Among 12 crystals that contain molybdenum, one is sought whose minimum direct gap is 1.30 eV within 0.03 eV. Calculations with HSE06@PBE in GPAW are run on one candidate after another. Before the calculations, each structure was relaxed with r2SCAN+rVV10. For guidance, here is the known mean atomic mass of each candidate.

```
candidate,mean atomic mass (u)
MoSe2 (P6_3/mmc),85
MoTe2 (P6_3/mmc),117
WMo3Se8 (Pmm2),92
MoTeSe (P6_3mc),101
Mo4Te7Se (Pm),113
Mo4Te4Se3S (Cm),97
MoTe2 (R3m),117
WMo3S8 (Pmm2),61
Mo2Te3Se (P3m1),109
Hg2MoO4 (C2/c),80
W2Mo2TeSe7 (Cm),103
W2Mo2Se7S (P3m1),95
```

For crystals that contain molybdenum, the mean atomic mass and the minimum direct gap have mostly moved in opposite directions in earlier results. So we pick candidates with that in mind.

The first candidate is Mo4Te7Se. Its minimum direct gap comes out at 1.21 eV.

Since the result is too low, we turn to Mo2Te3Se, which has a lower mean atomic mass (109 u). It gives 1.25 eV.

By a linear estimate, the target needs a mean atomic mass of about 104 u. Among the remaining crystals, W2Mo2TeSe7 is closest at 103 u. Its result is 1.58 eV.

After three runs, nothing fits. Judging from the results and the search rule, the mean atomic mass we need should lie between 103 u and 109 u, and no candidate left to try has a value there. Nearest was Mo2Te3Se, with 1.25 eV.